At which strain along [001] under uniaxial stress does the volume per atom of TiNiSi (half-Heusler) come to 14.104 Å³, within 0.010 Å³? I used PBEsol calculations in SIESTA 5.4.2 to find out. Only the settings -1.2, 0, +1.2 and +2.4 % are open to calculation here.

My first run was at 0 %, and the result is 13.988 Å³. So far the value is too low. Since stretching a crystal usually gives it more volume, I moved to +2.4 %, which gives 14.133 Å³. Since the target falls between the results at 0 % and +2.4 %, the next run was at +1.2 %, between the two. The result is 14.061 Å³. The target of 14.104 Å³ lies between the results for +1.2 % and +2.4 %, two neighbouring settings, but neither result is within the tolerance. The closer of the two is +2.4 %, with 14.133 Å³. A straight line between the two results reaches 14.104 Å³ at about +1.9 %.